## Matching a target band gap among crystals that contain indium

The aim is to find, among 13 crystals that contain indium, one with a band gap of 0.8 eV, give or take 0.1 eV. Candidates are calculated one by one with r2SCAN+D3(BJ) in the unnamed plane-wave code. From previous calculations, the formation energy of every candidate is known. The table lists them.

| candidate | structure | formation energy (eV/atom) |
|---|---|---|
| AlInS2O | C2 | -1.4110 |
| YSc2InN4 | I-4m2 | -1.5868 |
| Al2InN3 | Cmc2_1 | -1.1591 |
| InCuPd2 | P-6m2 | -0.1597 |
| Ga3In3TeSe5 | Cm | -0.6165 |
| In2Bi2Te3S3 | Pm | -0.4454 |
| AlGa2InO6 | Cm | -2.2357 |
| YSc2InN4 | I4/mmm | -1.5665 |
| GaInGe2Te6 | P312 | -0.2095 |
| ScAlGa2In4N8 | C2 | -0.6472 |
| ScInN2 | R-3m | -1.1084 |
| Zn2In2S5 | R3m | -0.8518 |
| In7As6P | R3 | -0.3688 |

Earlier results for crystals that contain indium show that those with a higher formation energy mostly have a smaller band gap, which helps guide the choice.

We start with YSc2InN4 (I4/mmm). Its band gap comes out at 1.0 eV. Above target. Next is AlInS2O, chosen for its higher formation energy (-1.4110 eV/atom), and it gives 0.8 eV. That matches 0.8 eV closely enough, so this crystal is the one.